Among 8 crystals of space group Pm, one with a Debye temperature of 530.62 K, within 10.00 K, is sought. Each candidate gets its own PET-OMAD-S calculation in UPET. From earlier calculations, volume per atom for each candidate is as follows.

| candidate | volume per atom (Å³) |
|---|---|
| Zn2Pb6Se5S3 | 26.44 |
| Hg2Pb6Se5S3 | 27.06 |
| Ga5InAs4P2 | 22.68 |
| Cd2Pb6Se5S3 | 25.77 |
| TaNb3Se6 | 19.56 |
| ZrTi2NbSi8 | 14.69 |
| Nb2PtIrMo4 | 15.69 |
| Mg2Zn2Te3S | 27.92 |

Among crystals of space group Pm, a larger volume per atom has mostly gone with a lower Debye temperature in earlier results, so that guides which candidate to try.

Starting with Ga5InAs4P2: 313.14 K. To raise the result, the next crystal has a smaller volume per atom: ZrTi2NbSi8, at 14.69 Å³. Its calculation gives 596.47 K. Linear estimate from the last two results: a volume per atom of about 16.55 Å³. Next is Nb2PtIrMo4 (15.69 Å³), the closest left, with 356.66 K. Search closed without a match. The results so far and the search rule put the wanted volume per atom between 14.69 Å³ and 15.69 Å³, but no untried candidate falls in that range. Closest: ZrTi2NbSi8, at 596.47 K.